For SiGe (zinc blende), which share of Si replaced by Sn gives a mean nearest-neighbour distance of 2.40 Å, within 0.01 Å? Each run is a PBEsol calculation in VASP. Only the following settings are available: 0, 25, 50, 75 and 100 %.

At 75 %, the first run gives 2.52 Å. A second run is needed to find the direction, since the value is too high. At 100 % it gives 2.65 Å. By a linear estimate the target lies near 52 %. The nearest setting available is 50 %. Result: 2.48 Å. From the last two runs, a straight line puts the target at about 26 %. At 25 % the value is 2.44 Å. The last step went the right way but not far enough. The next run is at 0 %, further on. It gives 2.40 Å. The tolerance is met. The search stops here.

The runs described so far are listed below in order.

| share replaced (%) | mean nearest-neighbour distance (Å) |
|---|---|
| 75 | 2.52 |
| 100 | 2.65 |
| 50 | 2.48 |
| 25 | 2.44 |
| 0 | 2.40 |